## Search over pressure for a chosen change in volume per atom of Rb2Te (P6_3/mmc)

Which pressure brings the change in volume per atom of Rb2Te (P6_3/mmc) to -18.60 %, give or take 0.60 %? The answer comes from LDA calculations in VASP 6.6.1. Results are available for 1.5, 3, 4.5 and 6 GPa, and nowhere in between.

First, at 1.5 GPa: -7.02 %. With the first run at an extreme setting and a result above the target, there is no room to go further out. The search continues with 3 GPa and obtains -11.96 %.

By a linear estimate from the last two runs, the target lies at about 5.0 GPa. Running at 4.5 GPa, the nearest available setting, gives -15.76 %. A linear estimate from the previous two runs gives about 5.6 GPa. Next comes 6 GPa, the nearest available setting, with -18.85 %. Since this lies within the tolerance of the target, no further runs are needed.